CsHf2InO6 (P4/mmm): lattice parameter a against pressure

Which pressure brings the lattice parameter a of CsHf2InO6 (P4/mmm) to 4.158 Å, within 0.004 Å? PBE calculations in SIESTA 5.4.2 give the answer. Settings are limited to 0, 3, 6 and 9 GPa.

The first run, at 0 GPa, gives 4.188 Å. The current result is too high. This points to 3 GPa, because pressure usually shortens the lattice parameters, and the run at 3 GPa gives 4.156 Å. This is within tolerance of the target, so the search ends.